The task here is to find the biaxial strain in the (001) plane at which the in-plane stress of TiSi2O6 (C222) comes to 2.318 GPa, within 0.200 GPa. We answer it by calculation with rigid-ion Morse in LAMMPS. For this question the available settings are -2, -1, +1 and +2 %, and the answer must be drawn from among them.

The first run, at -1 %, gives -1.196 GPa. The value so far is too low. Since more stretching needs more tensile stress, the next setting lies on the side that corrects this, and it is +2 %. It gives 2.297 GPa. With this result inside the tolerance, the search is complete. It took two runs.